Among 13 bismuth-doped crystals, a crystal with a change in volume per atom of 5.13 % ± 0.20 % is sought. Candidates are calculated one after another using MACE at the MACE-MPA-0 level. The following values of distance to the site's neighbours were taken from earlier calculations on the candidates.

```
candidate,crystal structure,defect,mean distance to neighbours (Å)
Si2GeN4,P2_1/m,"Bi-doped, cell of 28 atoms",2.09
AuPdSn8,C222,"Bi-doped, cell of 30 atoms",3.08
Zn3SeS2,R3,"Bi-doped, cell of 24 atoms",2.78
Cu2ZnSnS4,I-4,"Bi-doped, cell of 32 atoms",2.70
ZrHf3O8,I-42m,"Bi-doped, cell of 24 atoms",2.31
RuTeSe,Pmn2_1,"Bi-doped, cell of 24 atoms",2.74
MgSiO3,R-3,"Bi-doped, cell of 40 atoms",2.32
SiGeSn2O8,Cmmm,"Bi-doped, cell of 24 atoms",2.18
SnPbSe2,R-3m,"Bi-doped, cell of 28 atoms",3.01
SiGe,Imm2,"Bi-doped, cell of 32 atoms",2.70
Cd4Se3S,P3m1,"Bi-doped, cell of 32 atoms",2.82
Zn3Cd3SeS5,P3m1,"Bi-doped, cell of 36 atoms",2.81
WGe2,I4/mmm,"Bi-doped, cell of 27 atoms",2.85
```

Earlier results for bismuth-doped crystals show that those with a larger distance to the site's neighbours mostly have a smaller change in volume per atom. This is used to guide the choice of candidates. A first calculation for Bi-doped Zn3Cd3SeS5 gave a change in volume per atom of 2.11 %. Being below the target, the result points to a smaller distance to the site's neighbours. For Bi-doped MgSiO3 (distance to the site's neighbours 2.32 Å), the calculation gave 5.01 %. This crystal reproduces 5.13 % within the tolerance and is therefore the one that was looked for.